A search among crystals that contain aluminium for a given minimum direct gap

The search covers 10 crystals that contain aluminium, with a minimum direct gap of 0.42 eV, within 0.10 eV, as the aim. One candidate at a time is calculated with WC in FLEUR. Structural relaxation had been carried out separately, with r2SCAN.

Each candidate's mean atomic mass, known beforehand, is given below.

\begin{tabular}{lrr}
\hline
candidate & structure & mean atomic mass (u) \\
\hline
AlAuS2 & P6\_3/mmc & 72.02 \\
ZnAlSbTe & R3m & 85.43 \\
AlN & R3m & 20.49 \\
LaYAl2O6 & Imm2 & 37.78 \\
ScAlBi2O6 & P4/mmm & 58.59 \\
ScAl2InN4 & P2/m & 33.72 \\
TiAl2Ru & F-43m & 50.73 \\
Al3GaSb2As2 & Pm & 68.00 \\
InAlN2 & P-6m2 & 42.45 \\
InAlSb2 & P-4m2 & 96.33 \\
\hline
\end{tabular}

Earlier results for crystals that contain aluminium show that those with a higher mean atomic mass mostly have a smaller minimum direct gap. The choice of candidate follows this rule. For LaYAl2O6, the first candidate, the minimum direct gap comes out as 4.05 eV. Since the result is too high, InAlSb2 is taken next, with its higher mean atomic mass of 96.33 u. It gives 0.36 eV. This crystal matches the target, and the search ends here.